This search covers 15 crystals of space group P3m1. The target is a minimum direct gap of 0.89 eV, within 0.04 eV. r2SCAN calculations in the unnamed code are run for one candidate at a time. All calculations start from structures that rVV10 had already relaxed. Below, the candidates are listed with their known mean atomic mass.

```
candidate,mean atomic mass (u)
GeBiSb3Te7,128.3
Mo2Te3Se,108.9
AlBN2,16.5
GeBiSb3Se7,100.0
GeBi3SbS7,87.1
GeBiSb3S7,72.6
WMoSe3S,91.5
YGe2SbTe5,110.4
Ge2BiSbTe5,123.8
W2Te3Se,138.2
Mo2SeS3,61.2
In3GeSbS7,63.6
Ga2PI,74.3
Sc3GeSbS7,46.1
Ga4TeSeS2,68.7
```

Earlier results for crystals of space group P3m1 show that those with a higher mean atomic mass mostly have a smaller minimum direct gap. This trend guides the choice of candidates.

The search begins with YGe2SbTe5, which gives a minimum direct gap of 0.57 eV.

The value is below the target. The next candidate needs a lower mean atomic mass. WMoSe3S has 91.5 u and gives 0.88 eV.

This crystal fulfils the target of 0.89 eV. The search is complete.